### Target volume per atom for CoNiCu2 (Pmm2): search over share of Cu replaced by Pd

For CoNiCu2 (Pmm2), we look for the share of Cu replaced by Pd at which the volume per atom equals 11.4 Å³ to within 0.1 Å³. Each run uses EAM in LAMMPS. The available runs cover 0, 25, 50, 75 and 100 % and no other settings.

The first run, at 50 %, gives 12.4 Å³. Too high, but a single run does not tell us the direction. At 75 % the result is 12.7 Å³. Since the last step moved away from the target, we try 25 % on the other side. The result is 11.9 Å³. The last step went the right way but not far enough, so we continue to 0 %. It gives 11.4 Å³. The result is close enough to 11.4 Å³, and no further runs are needed.